### Which value of the share of Te replaced by Se brings BeTe (zinc blende) to the wanted volume per atom

The question was what share of Te replaced by Se brings the volume per atom of BeTe (zinc blende) to 18.1 Å³, give or take 0.3 Å³. I searched for the answer with PET-MAD-S 1.6+D3(BJ) in UPET. The settings available to me are 0, 25, 50, 75 and 100 %, and nothing in between.

Starting at 50 %, I got a value of 19.5 Å³. The value was above the target. Since a single run doesn't show the direction, I made a second one at 0 %, which gave 22.2 Å³. The last two runs, joined by a straight line, point to about 76 %. I went with 75 %, the closest I could do, which gave 18.2 Å³. Close enough to the target, so I stopped here.